Which of 10 crystals that contain germanium has a bulk modulus of 139.9 GPa, within 4.0 GPa? We calculated the bulk modulus with SevenNet-l3i5 in SevenNet, one candidate at a time.

Earlier calculations provide the volume per atom for all candidates, as summarised below.

\begin{tabular}{lr}
\hline
candidate & volume per atom (Å³) \\
\hline
HfGeO3 (cubic perovskite) & 13.672 \\
Mg3Si2GeP6 (C2) & 21.721 \\
Pd3PtSiGe3 (Pm) & 16.373 \\
TaNb2Co3SiGe2 (Amm2) & 14.055 \\
Al2Co9Ge (P-3m1) & 11.408 \\
CdGeAs2 (Aem2) & 26.523 \\
In2AuPtGe2 (R-3m) & 22.212 \\
Zr2HfGeS8 (P-42m) & 20.532 \\
TiTa2Si4Ge2 (C222) & 15.188 \\
CoNiSiGe (Pmc2\_1) & 12.673 \\
\hline
\end{tabular}

Earlier results for crystals that contain germanium show that those with a larger volume per atom mostly have a lower bulk modulus. This trend was used to guide the choice among the candidates.

The first candidate, HfGeO3, gives a bulk modulus of 171.1 GPa. With the value above the target, the search moved to Pd3PtSiGe3, a crystal with a larger volume per atom (16.373 Å³), which gives 125.3 GPa. A straight line through the two most recent results meets the target at a volume per atom near 15.512 Å³. The nearest remaining candidate, TiTa2Si4Ge2 with 15.188 Å³, gives 145.8 GPa. The search concluded without a match. On the basis of the results obtained and the rule that guided the selection, the desired crystal should have a volume per atom between 15.188 Å³ and 16.373 Å³, but none of the untried candidates falls within this interval. The closest result was that of TiTa2Si4Ge2, at 145.8 GPa.